Among 11 crystals of space group Pmm2, one with a Young's modulus of 77.2 GPa within 7.0 GPa is sought. MACE-MPA-0 calculations in MACE treat one candidate at a time. Known volume per atom of the candidates, from earlier calculations:

| candidate | volume per atom (Å³) |
|---|---|
| Al2GaBAs4 | 21.062 |
| GaIn3P4 | 25.232 |
| NbMnNiIr | 14.300 |
| HfFeCoNi | 13.846 |
| SrCaNb2O6 | 13.466 |
| Mn2Ni6Pd3Pt | 12.981 |
| Ge7Pb | 25.423 |
| Ta2WMoP4 | 14.757 |
| Al2CuAg | 15.093 |
| SrCaPI | 43.135 |
| MnFe2Ni6Pt3 | 12.620 |

Within crystals of space group Pmm2, earlier data link a larger volume per atom with a lower Young's modulus in most cases. This guides the choice, and the rule is not applied beyond crystals of space group Pmm2. Starting with Al2CuAg, the calculated Young's modulus is 93.5 GPa. This is too high, so a crystal with a larger volume per atom is next: Al2GaBAs4, with 21.062 Å³. It gives 89.3 GPa. Too high: the search moves to a larger volume per atom, choosing GaIn3P4 (25.232 Å³). The result is 81.6 GPa. This crystal is the one sought, and the search ends after three runs.